For Si5GeN8 (R-3m), the biaxial strain in the (0001) plane is sought at which the band gap equals 3.74 eV to within 0.02 eV. The runs were made in VASP 6.6.1 with mBJ. Before the values were calculated, the structures were relaxed with PBEsol. Calculations can be carried out only at the following settings: -1.5, -0.75, 0, +0.75 and +1.5 %.

A first run was made at 0 %, giving 3.84 eV.

As the value is too high and the direction could not yet be judged, a second run was carried out at +0.75 %. A value of 3.73 eV was obtained.

This agrees with the target of 3.74 eV within the tolerance. The search is therefore completed, after two runs.

Interpolation between the runs places the exact value of 3.74 eV at about +0.682 %.